The aim is to find the strain along [001] under uniaxial stress that brings the mean nearest-neighbour distance of Na2AlCoO4 (C2/m) to 2.0060 Å, within 0.0007 Å. Each run is a PET-MAD-S 1.6 calculation in UPET. For reference, the available settings are -2.4, -1.6, -0.8 and 0 %, and no others.

We begin at 0 %, which gives 2.0188 Å. It is known that stretching a crystal usually moves its atoms apart. With the current value too high, the next setting to try is -0.8 %, which yields 2.0148 Å. A straight line through the last two runs reaches the target at about -2.56 %. The nearest available setting is -2.4 %, which gives 2.0058 Å. That is close enough to the target of 2.0060 Å, and the search stops here.